The biaxial strain in the (0001) plane at which the band gap of Ga3InSe4 (P3m1) reaches 0.79 eV within 0.03 eV is sought. It is determined by PBE+D3(BJ) calculations with GPAW 26.7.0. Results can be obtained at -2, -1, 0 and +1 % and at no intermediate or additional settings.

At 0 %, a value of 0.56 eV is obtained.

Since the result is too low and one run does not show the direction, -1 % is tried next. The result is 0.78 eV.

Since the target is reached within the tolerance, the search is complete.